# The c-axis lattice thermal conductivity at 300 K of crystals that contain cadmium: a screening

Calculations with PBEsol in the unnamed plane-wave code, one candidate at a time, should find which of 9 crystals that contain cadmium has a c-axis lattice thermal conductivity at 300 K of 4.9 W/(m K) within 0.2 W/(m K). For each candidate, the Debye temperature is already known from earlier calculations:

```
candidate           elastic Debye temperature (K)
TlCd2AgSe4 (I-42m)                          163.7
GaCd2AgSe4 (I-42m)                          194.8
CdAg2GeTe4 (I-42m)                          162.5
Zn5CdSe2S4 (P3m1)                           294.2
ZnCdSe2 (P3m1)                              215.7
Cd4HgTe3Se2 (R3m)                           159.5
Cd2HgS3 (P3m1)                              197.2
CdPbP2 (I-42d)                              228.5
Mg2ZnCdS4 (P3m1)                            288.9
```

To choose among the candidates, the search uses what earlier results show for crystals that contain cadmium, namely that a higher Debye temperature mostly comes with a higher c-axis lattice thermal conductivity at 300 K.

A first calculation for CdAg2GeTe4 yields 1.2 W/(m K). The result lies below the target. We therefore turn to Cd2HgS3, whose Debye temperature of 197.2 K is higher, and obtain 2.2 W/(m K). A linear estimate gives a Debye temperature of about 290.9 K. Mg2ZnCdS4 comes nearest among the remaining candidates, with 288.9 K, and its result is 4.9 W/(m K). Mg2ZnCdS4 meets the target with 4.9 W/(m K), after three runs.